### Picking a crystal from crystals that contain potassium by its formation energy

Among 14 crystals that contain potassium, we look for one with a formation energy of -0.5112 eV/atom, to within 0.1000 eV/atom. Calculations use r2SCAN in VASP 6.6.1, one candidate per run. The table below lists the mean nearest-neighbour distance for each candidate, taken from earlier calculations.

```
candidate	structure	mean nearest-neighbour distance (Å)
KTlI2	P-3m1	3.5439
K5Br2Cl3	C2/m	3.1768
KMgF3	cubic perovskite	2.1500
K3NaCuCl6	R-3m	2.6632
K4ZnBi2	C222_1	3.1678
K2TiWO6	P4/mmm	2.0818
KNa2TaNb2O9	Pm	2.0436
KAlGe	P4/nmm	2.8603
KInBr2	P-3m1	3.3085
K4CdP2	R-3m	2.9159
KScTi2O6	Fm-3m	2.0829
K2GeBr6	P2_1/c	2.6878
K5PS4Cl2	Amm2	2.6576
KHgSb	P6_3mc	3.0483
```

For crystals that contain potassium, earlier results show that the formation energy is mostly higher where the mean nearest-neighbour distance is larger. We let this guide the search.

The first candidate is K2TiWO6, with a formation energy of -2.6055 eV/atom. The result is below the target, which points to a crystal with a larger mean nearest-neighbour distance. For KHgSb, with a mean nearest-neighbour distance of 3.0483 Å, the value obtained is -0.3732 eV/atom. Drawing a straight line through the two latest results gives a mean nearest-neighbour distance of about 2.9886 Å. We take K4CdP2, at 2.9159 Å the closest of those left, and get -0.4661 eV/atom. The result is close enough to -0.5112 eV/atom, so we have found the crystal we were after.